HSEsol calculations in VASP are used to find the strain along [001] under uniaxial stress at which the minimum direct gap of GeSnO4 (Cmmm) equals 2.853 eV to within 0.020 eV. All calculations start from structures previously relaxed with PBEsol. Runs are available at -3, -1.5, 0, +1.5 and +3 % and at no other settings.

Starting at +3 %, we get a result of 2.516 eV. With the starting setting at the edge of what is available and its result below the target, the search can only proceed in one direction. It moves to +1.5 %, where the calculation returns 2.628 eV. A straight line through the last two runs reaches the target at about -1.5 %. The nearest available setting is -1.5 %, which gives 2.864 eV. This is within the tolerance, so the search is complete.

For reference, the runs are listed below in the order in which they were made.

| strain (%) | minimum direct gap (eV) |
|---|---|
| 3 | 2.516 |
| 1.5 | 2.628 |
| -1.5 | 2.864 |